# Finding the biaxial strain in the (001) plane that gives AlIn3P4 (P-43m) a wanted mean nearest-neighbour distance

Question: what biaxial strain in the (001) plane gives AlIn3P4 (P-43m) a mean nearest-neighbour distance of 2.443 Å, within 0.002 Å? Runs at several settings with WC in GPAW answer it. Only the following settings can be run: -2.4, -1.2, 0, +1.2 and +2.4 %.

A first calculation at −2.4 % gives 2.425 Å.

The value so far is too low. Since stretching a crystal usually moves its atoms apart, the next setting should lie on the side that corrects this, so the next run uses 0 %. It gives 2.443 Å.

The result falls within the tolerance. No further runs are needed.